We search for the biaxial strain in the (001) plane that brings the volume per atom of Ru2TeC (Pmn2_1) to 15.48 Å³ ± 0.02 Å³, using PBE in VASP 6.6.1. Only -1.6, -0.8, 0, +0.8 and +1.6 % can be used as settings for the runs.

A first calculation at 0 % returns 15.64 Å³. Because stretching a crystal usually gives it more volume, a value that is too high points to −1.6 % as the next setting. That run gives 15.48 Å³. With the result this close to 15.48 Å³, within the tolerance, no further runs are needed. The search took two runs.